## Search among films that contain indium for a specified ionisation energy

Among 10 films that contain indium, the one with an ionisation energy of 5.452 eV, within 0.060 eV, was sought. The ionisation energy was calculated for one candidate at a time with LDA in CP2K 2026.2. Before the present calculations, all structures had been relaxed using r2SCAN. Earlier calculations have provided the band gap for each candidate. These values are given below.

| candidate | crystal structure | film | band gap (eV) |
|---|---|---|---|
| Ga2In3P5(100) | C2 | 13.5 Å | 1.1 |
| In3SbAs2(100) | I-4m2 | 8.8 Å | 0.6 |
| AlGa2In2P5(11-20) | R3m | 7.9 Å | 1.3 |
| Ga2InP3(110) | Cmc2_1 | 3.9 Å | 2.1 |
| GaInAsN(11-20) | R3m | 7.2 Å | 0.3 |
| In3P2N(11-20) | P3m1 | 7.9 Å | 0.7 |
| Sc4InN5(010) | Immm | 4.5 Å | 0.9 |
| Al2InP3(100) | Imm2 | 4.0 Å | 2.2 |
| InAgSe2(11-20) | P3m1 | 8.6 Å | 0.7 |
| YScInN3(110) | I4mm | 4.7 Å | 0.6 |

Among films that contain indium, a larger band gap has been found in earlier results to go mostly with a higher ionisation energy, and the choice of candidates was guided accordingly.

First, Al2InP3(100) was calculated, yielding an ionisation energy of 6.057 eV.

As the value exceeded the target, AlGa2In2P5(11-20), whose band gap is smaller at 1.3 eV, was calculated next and gave 5.533 eV.

A straight line through the last two results indicates a band gap near 1.2 eV. Among those left, Ga2In3P5(100) (1.1 eV) is nearest and gave 4.742 eV.

The search for a crystal with a target of 5.452 eV ended without success. It was inferred from the results and from the guiding rule that the band gap of such a crystal should lie between 1.1 eV and 1.3 eV. No untried candidate was available in this range, and the closest result recorded was AlGa2In2P5(11-20)'s, at 5.533 eV.